I look among 11 crystals of space group P3m1 that contain nitrogen for one with a band gap of 0.416 eV within 0.100 eV, calculating each candidate in turn with WC in GPAW 26.7.0. I list below the volume per atom of each candidate, as known from earlier calculations.

```
candidate	volume per atom (Å³)
InAlN2	12.90
GaInN2	13.57
ScAlGa2N4	12.06
AlSiCN	10.47
Ga3P2N	17.54
MgSnN2	14.00
InSiCN	12.54
AlGa2SbN2	16.04
GaBN2	8.83
YScGaN3	11.60
AlBN2	8.25
```

For crystals of space group P3m1 that contain nitrogen, a larger volume per atom has mostly gone with a smaller band gap in earlier results, and this guided my choice. For MgSnN2, the first candidate, I get 0.000 eV. That is too low, so I take a crystal with a smaller volume per atom next: InAlN2, with 12.90 Å³. It gives 0.928 eV. A linear estimate gives a volume per atom of about 13.51 Å³. The nearest remaining candidate is GaInN2 with 13.57 Å³, and its result is 0.261 eV. I am ending the search without a match. From the results so far and the rule that guided the search, the crystal I want should have a volume per atom between 12.90 Å³ and 13.57 Å³, but none of the untried candidates falls in that range. The closest result was that of GaInN2, at 0.261 eV.